# The minimum direct gap of crystals of three elements and the search for a specified value

The question addressed is which of 13 crystals of three elements reaches a minimum direct gap of 2.621 eV, within 0.070 eV. The minimum direct gap is obtained candidate by candidate from r2SCAN+D3(BJ) calculations in VASP. The candidates are listed below together with their mean atomic mass, which is known beforehand.

| candidate | mean atomic mass (u) |
|---|---|
| ZnSn7O8 (Pmm2) | 64 |
| W2SeS3 (Imm2) | 90 |
| Al3InAs4 (P-43m) | 62 |
| SnPbP2 (R3m) | 97 |
| Ga3AsP2 (P3m1) | 58 |
| WMo2S6 (P-6m2) | 63 |
| SnSeS (P6_3mc) | 77 |
| SbI3Cl8 (P-1) | 66 |
| AlH2N (P3m1) | 11 |
| CaGeH6 (R-3) | 15 |
| As2Te2S (Cm) | 87 |
| Al2Ge4O11 (P-1) | 31 |
| AlGaO3 (R3m) | 29 |

Among crystals of three elements, a higher mean atomic mass has in earlier results mostly gone with a smaller minimum direct gap, and the selection is guided accordingly. The search begins with AlH2N, which gives 5.668 eV. Since the result is too high, the search moves to a higher mean atomic mass. The candidate SnSeS, whose mean atomic mass is 77 u, gives 1.379 eV. A linear estimate from the two latest results gives a mean atomic mass of approximately 58 u. Of the candidates not yet calculated, Ga3AsP2 lies nearest at 58 u, and it yields 1.758 eV. A straight line through the last two results puts the target at a mean atomic mass of about 15 u. Of the remaining candidates, CaGeH6 comes closest, at 15 u, and gives 2.582 eV. The search among the crystals is therefore complete, with this crystal meeting the target of 2.621 eV.